For InP (zinc blende), we vary the share of P replaced by As until the mean nearest-neighbour distance matches 2.599 Å to within 0.004 Å, calculated with r2SCAN in VASP 6.6.1. Calculations are available only at 0, 25, 50, 75 and 100 %.

The first run, at 50 %, gives 2.587 Å. Too low, but a single point leaves the direction open, so a second run follows at 0 %. It yields 2.557 Å. Linear estimation from the two latest runs gives about 70 %. The nearest available setting is 75 %, which returns 2.602 Å. The search is complete after three runs, since this value matches the target within the tolerance.